Step by step: reaching a chosen mean nearest-neighbour distance in GaCuO2 (R-3m) by changing the pressure

Our question is simple to state: what pressure brings the mean nearest-neighbour distance of GaCuO2 (R-3m) to 1.8685 Å, to within 0.0010 Å? Calculations with PBEsol in VASP 6.6.1 will tell us. Runs are available at 0, 2.5, 5 and 10 GPa and at no other settings.

Our starting point is 0 GPa, which gives 1.8820 Å.
Our current value is too high. Because pressure usually brings the atoms closer together, the next run uses 5 GPa, and the result is 1.8679 Å.
That is within the tolerance, and no further runs are needed.
Interpolated between the runs, the setting for exactly 1.8685 Å is about 4.79 GPa.